Among 11 films with (110) faces that contain phosphorus, a crystal with an ionisation energy of 4.596 eV, to within 0.040 eV, was sought. Candidates were calculated one after another with r2SCAN, using the unnamed code.

The following table records the mean nearest-neighbour distance of the candidates, taken from calculations made earlier.

| candidate | crystal structure | film | mean nearest-neighbour distance (Å) |
|---|---|---|---|
| CuP2(110) | P2_1/c | 3.5 Å | 2.2262 |
| GaAlP2(110) | Pmc2_1 | 10.0 Å | 2.3145 |
| MgSiP2(110) | I-42d | 8.1 Å | 2.2784 |
| AlInP2(110) | Pmc2_1 | 10.4 Å | 2.3768 |
| Sr2ZnAsP(110) | Cmc2_1 | 8.2 Å | 2.5886 |
| Be5Sn5As4P6(110) | – | 10 Å, As at the surface | 2.2524 |
| GaInP2(110) | Pmn2_1 | 3.6 Å | 2.3188 |
| In2PN(110) | – | 8 Å, N at the surface | 2.2654 |
| Li5Zn7Ag2P7(110) | – | 14 Å, Ag at the surface | 2.4541 |
| Be5Sn5Sb4P6(110) | – | 10 Å, Sb at the surface | 2.2820 |
| In2SbP(110) | – | 8 Å, Sb at the surface | 2.5868 |

In earlier results for films with (110) faces that contain phosphorus, crystals whose mean nearest-neighbour distance was larger mostly had a lower ionisation energy. Candidates were chosen with this in mind.

1. The search began with Li5Zn7Ag2P7(110), which gave an ionisation energy of 4.670 eV.
2. To lower the result, a candidate with a larger mean nearest-neighbour distance was selected, namely In2SbP(110) (2.5868 Å). It gave 4.572 eV.

The value agreed with the target of 4.596 eV, so this crystal was taken as the one sought.